Searching crystals that contain zinc for a chosen volume per atom

The target is a volume per atom of 19.214 Å³, within 0.600 Å³, and the candidates are 14 crystals that contain zinc. Calculations with SevenNet-0 in SevenNet 0.13.0 are run for one of them at a time. For every candidate we already have the mean atomic mass, and the table gives it.

```
candidate             mean atomic mass (u)
Ti2ZnCdO6 (R3)                        37.0
ZnCd2TeS2 (Imm2)                      80.3
ZrZn3 (P6_3/mmc)                      71.8
Ca2MgZn3O6 (R3)                       33.0
Zn4SiGeO8 (I-4)                       35.0
LaZnNiSi (Cmmm)                       72.8
ScZn4AlO7 (P6_3/mmc)                  34.3
La2ZnNiSb4 (P-4m2)                   111.1
ZnN2O6 (Pa-3)                         21.0
EuZn2Ge2 (I4/mmm)                     85.6
Zn2AlGa3O8 (R-3m)                     35.4
ScZn3InO6 (R3m)                       41.1
ZrZnO3 (R-3)                          40.9
ZnFeCo2 (Heusler)                     59.8
```

In earlier results for crystals that contain zinc, the mean atomic mass and the volume per atom mostly rise together: a higher mean atomic mass tends to come with a larger volume per atom. This informs which candidate we take. For Zn2AlGa3O8, the first candidate, the volume per atom is 10.543 Å³. We are below the target, so we move to a higher mean atomic mass and take ZnCd2TeS2 (80.3 u). The result is 27.157 Å³. A straight line through the last two results puts the target at a mean atomic mass of about 58.8 u. Of the remaining candidates, ZnFeCo2 comes nearest (59.8 u), and it gives 11.734 Å³. If we draw a straight line through the last two results, the target falls at a mean atomic mass of roughly 69.7 u. The closest candidate left is ZrZn3, at 71.8 u, which yields 16.523 Å³. The straight line through the two most recent results meets the target at a mean atomic mass near 78.5 u. So LaZnNiSi is next, at 72.8 u, and it gives 19.177 Å³. So this is the crystal in question, and no further candidates need to be checked.